# A target formation energy: choosing among crystals of three elements

To find which of 10 crystals of three elements has a formation energy of −2.882 eV/atom, within 0.100 eV/atom, we run MS2 calculations in VASP on one candidate at a time. Here are the candidates with their known mean atomic mass:

```
candidate         structure  mean atomic mass (u)
NaSbO3     cubic perovskite                  38.5
TaVO5                  P2/m                  44.6
MgSiO3                  R-3                  20.1
Si7GeSn2               Imm2                  50.7
Y3InO                 Pm-3m                  79.5
Zr4C3N                Pm-3m                  51.9
AgBiTe2              P4/mmm                 143.0
ZrCrN2               P4/mmm                  42.8
GaAlSb2                C222                  85.1
AlAgS2                I-42d                  49.7
```

For crystals of three elements, earlier results suggest that the formation energy is mostly higher when the mean atomic mass is higher. We let this guide the search.

First comes TaVO5: −2.547 eV/atom. To come down, we choose NaSbO3, whose mean atomic mass is lower, at 38.5 u. Its result is −1.681 eV/atom. The rule of thumb fails for NaSbO3: its result moved away from the target. The mean atomic mass is not the whole story, so we go on. To come down, we choose MgSiO3, whose mean atomic mass is lower, at 20.1 u. Its result is −2.899 eV/atom. So this is the crystal we wanted, found after three runs.